### In search of the right strain along [001] under uniaxial stress: the band gap of P4S5 (P2_1/m)

Calculations with PBE0, performed in VASP, are used to locate the strain along [001] under uniaxial stress at which P4S5 (P2_1/m) has a band gap of 3.980 eV, within 0.005 eV. Before these calculations, the structures were relaxed with a different method, r2SCAN+D3(BJ). Within this study, a crystal can be computed at -0.75, 0, +0.75 and +1.5 % only.

At 0 %, the starting point, the calculation returns 4.041 eV. Because the value is above the target and its trend is not yet known, the next run is placed at -0.75 %. It gives 3.980 eV. That is close enough to the target of 3.980 eV, so the search stops after two runs.